Goal: find, among 12 crystals of space group R-3m, a crystal whose mean nearest-neighbour distance is within 0.0300 Å of 2.5063 Å. The mean nearest-neighbour distance of each candidate is calculated separately with MACE-MPA-0 in MACE. The mean atomic mass of each candidate is known in advance:

```
candidate   mean atomic mass (u)
Al4NiRu                       45
Mg3ZnSn2O8                    36
Fe2Co4SiPb                    73
Al3Ir                         68
Sc2AsS                        49
TaCo3                         89
ScAl3Cu2O8                    27
B                             11
CoNi3Si8                      38
Y2ScInN4                      49
In2Ni3Cu3                     75
Li4ZnP2                       22
```

Among crystals of space group R-3m, a higher mean atomic mass has mostly gone with a larger mean nearest-neighbour distance in earlier results, and the search uses this as a guide.

The first candidate is Fe2Co4SiPb, with a mean nearest-neighbour distance of 2.3751 Å.

That is too low, so a crystal with a higher mean atomic mass comes next: TaCo3, with a mean atomic mass of 89 u. It gives 2.5032 Å.

The search therefore ends: this is the crystal sought.